The minimum direct gap of crystals that contain caesium and the search for a target value

The question is which of 14 crystals that contain caesium reaches a minimum direct gap of 4.565 eV, to within 0.100 eV. Each candidate is calculated in turn using r2SCAN in VASP 6.6.1.

Earlier calculations provide the mean nearest-neighbour distance of each candidate, as listed below.

\begin{tabular}{lr}
\hline
candidate & mean nearest-neighbour distance (Å) \\
\hline
CsGaO2 (Fd-3m) & 2.244 \\
CsCaH3 (cubic perovskite) & 2.495 \\
CsCSN (Pbcm) & 1.818 \\
Cs2PdF6 (Fm-3m) & 2.207 \\
CsN3 (P4/mmm) & 1.708 \\
CsCuCl2 (Cmcm) & 2.571 \\
CsRbSnI5Br (Imm2) & 3.097 \\
CsRbPdBr5Cl (Imm2) & 2.732 \\
Cs2HfI6 (Fm-3m) & 3.142 \\
Cs3AuS (P6\_3/mmc) & 3.437 \\
CsNa2CuSe2 (P4mm) & 2.699 \\
CsGeCl3 (R3m) & 2.669 \\
CsZnCl3 (cubic perovskite) & 2.713 \\
CsAu3S2 (P-3m1) & 2.576 \\
\hline
\end{tabular}

For crystals that contain caesium, earlier results show that a larger mean nearest-neighbour distance mostly goes with a smaller minimum direct gap, and the choice of candidates followed this trend.

For the first candidate, Cs3AuS, the result is 2.094 eV. Too low, so a crystal with a smaller mean nearest-neighbour distance is tried: CsCaH3, at 2.495 Å, which gives 3.633 eV. The last two results give a linear estimate of about 1.925 Å for the mean nearest-neighbour distance. Among the candidates left, CsCSN is closest with 1.818 Å, and its result is 4.544 eV. This crystal is therefore the one the search was looking for.